### Shear strain between [010] and [100] as a means of setting the band gap of Al3Ga2InN6 (Cm)

This study seeks the shear strain between [010] and [100] that brings the band gap of Al3Ga2InN6 (Cm) to 1.94 eV, within 0.01 eV, by means of PBE calculations with Quantum ESPRESSO. Runs could be performed exclusively at 0, +2.25, +4.5 and +6.75 %, and no intermediate settings were considered.

The first run, at 0 %, gives 1.99 eV. A result that is too high at the outermost setting leaves only one direction open. The subsequent run therefore used +4.5 %, for which the value was 1.94 eV. This value lies within the tolerance, and the search therefore ends after two runs.